For LaZnSbS (P4/nmm), the biaxial strain in the (100) plane is sought at which the volume per atom equals 24.98 Å³ to within 0.06 Å³. The runs use PBE in the unnamed code. Calculations can be done at -4.5, -3, -1.5 and 0 % and at no other setting.

The first value, obtained at 0 %, is 25.68 Å³. It is known that stretching a crystal usually gives it more volume. With the current value too high, the search continues at −1.5 %, which yields 25.35 Å³. The last two runs, joined by a straight line, point to about −3.2 %. At −3 %, the nearest setting available, the result is 25.14 Å³. By a linear estimate from the last two runs, the target lies at about −4.1 %. The next run is at −4.5 %, the nearest available setting, and gives 24.84 Å³. The neighbouring settings −4.5 % and −3 % give results on either side of 24.98 Å³, but neither lies within the tolerance. The closer of the two is −4.5 %, with 24.84 Å³. A straight line between the two results reaches 24.98 Å³ at about −3.8 %.

All runs described in this section are collected in the following table in the order they were carried out.

```
strain (%)	volume per atom (Å³)
0	25.68
-1.5	25.35
-3	25.14
-4.5	24.84
```